## Searching crystals of four elements for a target minimum direct gap

Target: a minimum direct gap of 1.20 eV, tolerance 0.06 eV, among 10 crystals of four elements. The calculations use G0W0@PBE in VASP 6.6.1 and treat one candidate at a time. Structure relaxation precedes these calculations and uses rev-vdW-DF2. For every candidate, the mean atomic mass is known in advance:

```
candidate,mean atomic mass (u)
MgGeSn2O4 (Cm),49.8
Ge2Sn2Se3S (Pm),81.5
Mo2TeSeS2 (P3m1),77.1
NbReW2S8 (Pmm2),75.3
Ge2BiSbTe5 (P3m1),123.8
ScGe2BiS5 (P3m1),62.2
SnPbSeS (Pm),109.2
ZnPbNCl (P3m1),80.5
Ga4TeSe2S (Cm),74.6
HfSn2SeS5 (P3m1),72.8
```

Earlier results for crystals of four elements show a trend: as the mean atomic mass grows, the minimum direct gap mostly falls. This trend steers the choice of the next candidate. We start with HfSn2SeS5. Its minimum direct gap comes out as 1.94 eV. The value is too high. Next comes SnPbSeS, with a higher mean atomic mass of 109.2 u, and it gives 1.07 eV. Since the value is too low, we choose Ge2Sn2Se3S, whose mean atomic mass is lower at 81.5 u. Its result is 1.19 eV. The value falls within the tolerance, which makes this the crystal the search looks for.